**Selection of a crystal with a target ionisation energy from films with (010) faces**

An ionisation energy of 5.4 eV, within 0.1 eV, was sought among 11 films with (010) faces by calculating one candidate at a time with LDA in GPAW. Values of the mean nearest-neighbour distance, obtained in earlier calculations, are available for all candidates and are listed below.

```
candidate         crystal structure    film  mean nearest-neighbour distance (Å)
AlGa2In2As5(010)                 Cm   6.1 Å                               2.4673
Ge5Te4S(010)                     Cm   6.1 Å                               2.5770
YTaO4(010)                     P2/c  16.1 Å                               1.9431
La2S3(010)                     Pnma   6.1 Å                               2.7578
BaZn2As2(010)                  Pnma   4.2 Å                               2.5393
GaAlAs2(010)                     Cm   9.9 Å                               2.4179
ZnCd2SeS2(010)                   Cm   8.0 Å                               2.3425
Ga3AlAs4(010)                    Cm   9.9 Å                               2.4179
Ga2Te3(010)                      Cc  14.2 Å                               2.5641
GeSnS2(010)                      Cm   5.8 Å                               2.4156
MgZn2S3(010)                     Cm   5.7 Å                               2.2671
```

In the search, use was made of the tendency, seen in earlier results for films with (010) faces, of a larger mean nearest-neighbour distance to go mostly with a lower ionisation energy.

A value of 4.0 eV was obtained for the first candidate, BaZn2As2(010). Too low a result led to the choice of a crystal with a smaller mean nearest-neighbour distance, namely MgZn2S3(010) (2.2671 Å), which yielded 6.0 eV. A straight line through the last two results places the target at a mean nearest-neighbour distance of about 2.3488 Å. Of the remaining candidates, ZnCd2SeS2(010) comes nearest (2.3425 Å), and it gave 6.0 eV. Too high a result led to the choice of a crystal with a larger mean nearest-neighbour distance, namely AlGa2In2As5(010) (2.4673 Å), which yielded 5.2 eV. As the value fell short of the target, GaAlAs2(010), whose mean nearest-neighbour distance is smaller at 2.4179 Å, was calculated next and gave 5.5 eV. Since the result corresponds to the target of 5.4 eV, this crystal was taken as the one sought.